### Screening crystals of space group Pmc2_1 that contain germanium for minimum optical phonon frequency

Among 11 crystals of space group Pmc2_1 that contain germanium, one with a minimum optical phonon frequency of 65 cm⁻¹, to within 4 cm⁻¹, is sought. Each candidate is calculated in turn with PET-OMAD-S in UPET. Below is the mean nearest-neighbour distance of each candidate, taken from earlier calculations.

<table>
<tr><th>candidate</th><th>mean nearest-neighbour distance (Å)</th></tr>
<tr><td>WSiGe</td><td>2.5242</td></tr>
<tr><td>ScVSiGe</td><td>2.5058</td></tr>
<tr><td>PdPtSiGe</td><td>2.4560</td></tr>
<tr><td>PdRuGe2</td><td>2.4630</td></tr>
<tr><td>MoSiGe</td><td>2.5206</td></tr>
<tr><td>IrRuGe2</td><td>2.4685</td></tr>
<tr><td>Pt2SiGe</td><td>2.4385</td></tr>
<tr><td>PdIrGe2</td><td>2.4677</td></tr>
<tr><td>SiGeSn2N4</td><td>1.9029</td></tr>
<tr><td>Pt4Si3Ge</td><td>2.4319</td></tr>
<tr><td>Pd2SiGe</td><td>2.4569</td></tr>
</table>

For crystals of space group Pmc2_1 that contain germanium, earlier results link the mean nearest-neighbour distance to the minimum optical phonon frequency: where the mean nearest-neighbour distance is larger, the minimum optical phonon frequency is mostly higher. The choice of candidates follows this.

1. Pd2SiGe comes first and gives a minimum optical phonon frequency of 92 cm⁻¹.
2. Too high, so the search moves to a smaller mean nearest-neighbour distance. Pt2SiGe, with 2.4385 Å, gives 12 cm⁻¹.
3. Too low, so the search moves to a larger mean nearest-neighbour distance. PdPtSiGe, with 2.4560 Å, gives 43 cm⁻¹.

The results so far and the rule guiding the search place the wanted crystal at a mean nearest-neighbour distance between 2.4560 Å and 2.4569 Å. No untried candidate falls in this range. The closest result was that of PdPtSiGe, at 43 cm⁻¹.